Using the unnamed code at the r2SCAN level, we search for the thickness of a film with (110) faces that brings the minimum direct gap of GaN (zinc blende) to 2.05 eV within 0.01 eV. Within this study, simulations are restricted to 4.9, 8.1, 11.3 and 14.6 Å.

The first run, at 14.6 Å, gives 1.95 eV.

An initial calculation at the limit of the range gave a value below the target. Only settings in one direction are therefore left, and 11.3 Å follows with 1.97 eV.

Moving further in the same direction, we run at 4.9 Å and obtain 2.05 eV.

This lies within the tolerance of the target, so the search ends after three runs.